Determination of the share of O replaced by S at which CaZnO2 (Pmmn) attains a prescribed volume per atom

For CaZnO2 (Pmmn), the share of O replaced by S is sought at which the volume per atom equals 11.929 Å³ within a tolerance of 0.400 Å³. The calculations are done with MACE-MPA-0 in MACE 0.3.16. The settings for which runs can be made are limited to 0, 25, 50, 75 and 100 %. Values between or beyond these cannot be calculated.

The initial calculation at 100 % yields 19.976 Å³. The first run, at the extreme setting, gave a value that was too high, which leaves only one direction open. The run at 50 % comes next and yields 17.527 Å³.

The last step went in the right direction but not far enough, so the next run is made further on, at 25 %. It gives 14.338 Å³. A linear estimate from the last two results places the target at about 6 %. The closest setting available, 0 %, gives 12.118 Å³. This result is acceptable within the tolerance, which ends the search.